Among 11 films that contain silver, one with a work function of 4.4 eV (tolerance 0.1 eV) is sought. Each candidate is calculated in turn at the PBEsol level in the unnamed code.

Values of mean nearest-neighbour distance for each candidate, from earlier calculations, are listed below.

```
candidate             crystal structure                     film  mean nearest-neighbour distance (Å)
Ag6Au7(10-11)                      R-3m                    9.3 Å                                 2.75
AgAu2Pt3(010)                      Amm2                    5.5 Å                                 2.65
Sc9In7Ag2Te18(10-10)                  –  11 Å, Ag at the surface                                 2.83
In2AgAuO4(11-20)                  P-6m2                    6.6 Å                                 2.05
AlAg8(100)                       I4/mmm                    8.5 Å                                 2.78
CoNiAg4Sn2(100)                       –   9 Å, Co at the surface                                 2.70
Na11Ag4Bi5(110)                       –  13 Å, Ag at the surface                                 3.06
Hf10Ag2Pd3(100)                       –   8 Å, Ag at the surface                                 2.83
ZrAg5(110)                       P4/mmm                    8.3 Å                                 2.84
V8Ag5Pd5(001)                         –   7 Å, Ag at the surface                                 2.50
AgPd3(100)                       I4/mmm                    7.8 Å                                 2.72
```

For films that contain silver, earlier results indicate that a larger mean nearest-neighbour distance mostly goes with a smaller work function. The next candidate is chosen on this basis.

The search starts with ZrAg5(110), which gives 4.1 eV. Since the value is below the target, CoNiAg4Sn2(100) is chosen next for its smaller mean nearest-neighbour distance of 2.70 Å. It yields 4.6 eV. From a straight line through the two most recent results, the target lies at a mean nearest-neighbour distance of about 2.76 Å. The next run is therefore Ag6Au7(10-11) (mean nearest-neighbour distance 2.75 Å), giving 4.7 eV. With Ag6Au7(10-11) the deviation increased, against the expected trend. The mean nearest-neighbour distance alone does not account for the result, so further runs follow. Since the value is above the target, Sc9In7Ag2Te18(10-10) is chosen next for its larger mean nearest-neighbour distance of 2.83 Å. It yields 3.9 eV. The linear estimate is a mean nearest-neighbour distance of about 2.78 Å. Among the candidates not yet calculated, AlAg8(100) is closest with 2.78 Å. It gives 4.4 eV. The crystal therefore matches the target, and no further candidates are needed.